Calculations with PET-OMAD-S in UPET determine at which pressure the change in volume per atom of SrO (rock salt) reaches −3.17 %, to within 0.30 %. Calculations are available only at 3, 6, 9 and 12 GPa.

Run one, at 12 GPa: −10.08 %. Since the first run sat at the edge of the available settings and fell short of the target, the search can move in one direction only. 9 GPa comes next and yields −7.97 %. A straight line through the two latest results meets the target near 2.2 GPa, so the next run uses 3 GPa and gives −3.19 %. The value falls within the tolerance, and no further runs are needed.